The question is at which strain along [001] under uniaxial stress the volume per atom of Ge4Se3S (Pm) reaches 23.00 Å³, within 0.02 Å³. We answer it with rev-vdW-DF2 calculations in VASP. For this question, only the settings -1, -0.5, 0, +0.5 and +1 % are open to us in the runs.

We begin with −0.5 %, which yields 22.74 Å³. Known from physics: stretching a crystal usually gives it more volume. With the current value too low, the search moves to +0.5 % and obtains 22.91 Å³. From a linear estimate through the two most recent runs, the target should lie at about +1.03 %. The next run is at +1 %, the nearest available setting, and gives 23.00 Å³. The result is within the tolerance, which completes the search. In total we made three runs.